## Determination of the biaxial strain in the (10-10) plane that yields a prescribed density in ScAlInN3 (P3m1)

At which biaxial strain in the (10-10) plane does the density of ScAlInN3 (P3m1) come to 5.76 g/cm³, within 0.01 g/cm³? This is determined below with MACE-MPA-0 in MACE. The settings considered here are restricted to -2.25, -1.5, -0.75 and 0 %.

The first run, at -0.75 %, yields 5.82 g/cm³. It is known that stretching a crystal usually lowers its density. With the current value too high, the calculation was therefore repeated at 0 %, which yielded 5.76 g/cm³. The search ends at 0 %, which gives 5.76 g/cm³ and satisfies the target, after two runs.